SnO2 (rutile): finding the shear strain between [001] and [110] that gives a target mean nearest-neighbour distance

At which shear strain between [001] and [110] does the mean nearest-neighbour distance of SnO2 (rutile) come to 2.077 Å, within 0.001 Å? This is determined here by calculations with PBEsol, carried out in SIESTA 5.4.2. Runs can be performed at 0, +1.5, +3 and +4.5 %, and at no settings in between.

Starting from 0 %, the first result is 2.081 Å. The opening run sat at one end of the available settings, and the value it produced was too high. The remaining candidates all lie on one side, so +1.5 % comes next. Its result is 2.080 Å. Moving on in the same direction, the next run at +4.5 % yields 2.072 Å, as the previous step was not large enough. A linear estimate from the last two results places the target near +2.6 %, so the next run is at +3 %, the closest available setting. It yields 2.076 Å. The value is close enough to the target, and the search ends after four runs.